We sought the biaxial strain in the (10-10) plane at which the density of Zn2Al2O5 (P6_3/mmc) reaches 4.704 g/cm³, within 0.006 g/cm³. The density was calculated with SevenNet-l3i5 in SevenNet 0.13.0. Only -3, -2, -1 and 0 % are available as settings for the runs.

We started at 0 %. This gives 4.620 g/cm³.
It is known that stretching a crystal usually lowers its density. The result so far was too low, so the next setting was -1 %. This gave 4.663 g/cm³.
From a straight line through the last two results, the target lies at about -2.0 %. At -2 %, the closest setting, the value is 4.704 g/cm³.
This meets the target within the tolerance. The search required three runs.